Runs with LDA in FLEUR are used to find a crystal with a band gap of 0.72 eV, within 0.06 eV. There are 13 crystals of space group P-4m2 that contain sulfur to choose from, and they are calculated one at a time. The structures used here come from an earlier relaxation with PBE.

The following table gives the mean atomic mass of each candidate, known beforehand.

| candidate | mean atomic mass (u) |
|---|---|
| CdHgS2 | 94 |
| Mg2TeS | 52 |
| Zn2TeS | 73 |
| MgHgS2 | 72 |
| MnHgS2 | 80 |
| HgPbS2 | 118 |
| Cd2SeS | 84 |
| Hg2SeS | 128 |
| Zn2SO | 45 |
| Cd2TeS | 96 |
| Be2TeS | 44 |
| Hg2TeS | 140 |
| Zn2SeS | 60 |

Among crystals of space group P-4m2 that contain sulfur, a higher mean atomic mass mostly goes with a smaller band gap. The search uses this to pick candidates.

The first run is for Be2TeS. It gives 1.54 eV.

Too high a value calls for a higher mean atomic mass. The next candidate is Cd2SeS, at 84 u. The result is 0.43 eV.

By a straight line through the last two points, the target lies near a mean atomic mass of 74 u. Of the candidates left, Zn2TeS is closest, with 73 u. It yields 0.69 eV.

The tolerance is met. The search ends after three runs.